Problem: find the pressure for which the mean nearest-neighbour distance of GaAgSO (P3m1) is 2.1069 Å, within 0.0030 Å. Method: calculations with PBEsol, carried out in VASP 6.6.1. The available settings are 0, 2.5, 5 and 7.5 GPa, and no other values can be run.

We start at 0 GPa. The result is 2.1473 Å. The value so far is too high. Since pressure usually brings the atoms closer together, the next setting to try is 5 GPa, which gives 2.1079 Å. Since this value lies within the tolerance, no further run is needed.